Searching among crystals that contain gallium for a chosen formation energy

Here, 14 crystals that contain gallium are candidates for a formation energy of −1.272 eV/atom, with a tolerance of 0.060 eV/atom. Their formation energies are calculated singly with PBEsol, run in VASP 6.6.1, until one fits.

The following table gives the mean nearest-neighbour distance for every candidate, taken from earlier calculations.

| candidate | mean nearest-neighbour distance (Å) |
|---|---|
| AlGa2BAs4 (Pm) | 2.269 |
| GaAgHg2S4 (Pmn2_1) | 2.377 |
| AlGa5As6 (Pm) | 2.452 |
| AlGa4As2P3 (Cm) | 2.376 |
| CaLiGaAs2 (P3m1) | 2.564 |
| Sc5GaN6 (Amm2) | 2.083 |
| Al3Ga5N8 (P3m1) | 1.917 |
| Ga2SnTe (I-42d) | 2.649 |
| Ga2In2Te3Se (Fmm2) | 2.734 |
| LaScAlGaO6 (R3) | 1.981 |
| Ga4Sb3As (Amm2) | 2.555 |
| Sc2Al3GaIn2N8 (C2/m) | 2.118 |
| ScGa3N4 (Pm) | 1.956 |
| Sc4ZnGa2Ru (R-3m) | 2.793 |

The choice of candidates is guided by a trend seen in earlier results for crystals that contain gallium, in which a larger mean nearest-neighbour distance is mostly accompanied by a higher formation energy.

The first calculation, for AlGa4As2P3, yields −0.394 eV/atom.

Too high, then. Moving to a smaller mean nearest-neighbour distance leads to Sc5GaN6 (2.083 Å), for which the calculation returns −1.656 eV/atom.

A linear estimate from the last two results gives a mean nearest-neighbour distance of about 2.172 Å. Sc2Al3GaIn2N8 is nearest among those left. Its mean nearest-neighbour distance is 2.118 Å, and it gives −0.932 eV/atom.

The search ends without a candidate to propose. Its guiding rule and the values computed so far narrow the mean nearest-neighbour distance of the desired crystal to the range from 2.083 Å to 2.118 Å, and no candidate left untried falls inside it. Of the crystals examined, Sc2Al3GaIn2N8 came closest, at −0.932 eV/atom.